**A search among crystals that contain aluminium for a chosen elastic constant C11**

Among 8 crystals that contain aluminium, a crystal with an elastic constant C11 of 243.1 GPa, within 5.0 GPa, was sought. Candidates were calculated one after another with PET-OMat-S in UPET.

Values of the volume per atom for all candidates came from earlier calculations and are shown below.

```
candidate	structure	volume per atom (Å³)
Al4CdAs4Te	R3m	25.6
Al3Sb2P	P3m1	26.9
LuScAl2O6	P-3m1	11.0
YAl3	Cu3Au type	19.4
NbAl12	Im-3	17.4
AlAgRhRu	F-43m	14.8
TiAl4Ag2Mo	P4/mmm	16.0
LaCeAl2Sn2	P-6m2	26.2
```

Earlier results for crystals that contain aluminium showed that those with a larger volume per atom mostly had a lower elastic constant C11, and this guided the choice of candidates. For the first candidate, YAl3, the calculation gave an elastic constant C11 of 146.2 GPa. The value fell short of the target, and LuScAl2O6, whose volume per atom of 11.0 Å³ was smaller, was calculated next. It gave 290.4 GPa. The last two results, joined by a straight line, pointed to a volume per atom of about 13.8 Å³. The nearest remaining candidate, AlAgRhRu with 14.8 Å³, gave 202.8 GPa. The closest value obtained was 202.8 GPa, for AlAgRhRu. The results up to that point, read together with the rule used to choose candidates, indicated that the wanted crystal would have a volume per atom between 11.0 Å³ and 14.8 Å³. Because no remaining candidate had a volume per atom within that range, the search was concluded after three runs without a match.